The task is to determine the biaxial strain in the (001) plane that brings the Fermi velocity of TiRh (P4/mmm) to 3.42 ×10⁵ m/s ± 0.01 ×10⁵ m/s, by calculations with PBE in Quantum ESPRESSO 7.5. No setting other than 0, +1.2, +2.4 and +3.6 % is available for a run.

The first run, at 0 %, gives 3.55 ×10⁵ m/s. A value too high at the extreme setting leaves settings on one side only. Of these, +1.2 % comes next. Its result is 3.47 ×10⁵ m/s. A linear estimate from the last two results puts the target near +2.0 %. The closest setting available, +2.4 %, gives 3.43 ×10⁵ m/s. This meets the tolerance. The search is complete.

The runs described above are listed below in the order in which they were made.

| strain (%) | mean Fermi velocity (×10⁵ m/s) |
|---|---|
| 0 | 3.55 |
| 1.2 | 3.47 |
| 2.4 | 3.43 |